## Candidates among crystals that contain indium for a chosen elastic constant C33

Among 8 crystals that contain indium, one with an elastic constant C33 of 238.54 GPa (tolerance 5.00 GPa) is sought. The elastic constant C33 is calculated candidate by candidate using PBE in VASP.

Each candidate's mean nearest-neighbour distance is already known from earlier work and is given in the table below.

| candidate | mean nearest-neighbour distance (Å) |
|---|---|
| Y2Sc2InN5 (I4/mmm) | 2.285 |
| InN (wurtzite) | 2.184 |
| ScInO3 (R32) | 2.118 |
| YIn4N5 (I4/m) | 2.307 |
| InBiN2 (P4/mmm) | 2.474 |
| Al2In3SbAs4 (R3m) | 2.602 |
| Ga2InP3 (P6_3mc) | 2.416 |
| Ga2In3Sb2As3 (R3m) | 2.631 |

Earlier results for crystals that contain indium show that those with a larger mean nearest-neighbour distance mostly have a lower elastic constant C33, which guides the choice of candidate.

1. The first candidate is Y2Sc2InN5, with an elastic constant C33 of 301.98 GPa.
2. The result exceeds the target, so a crystal with a larger mean nearest-neighbour distance is needed. InBiN2, with 2.474 Å, gives 236.86 GPa.

That matches the target of 238.54 GPa, and the search stops after two runs.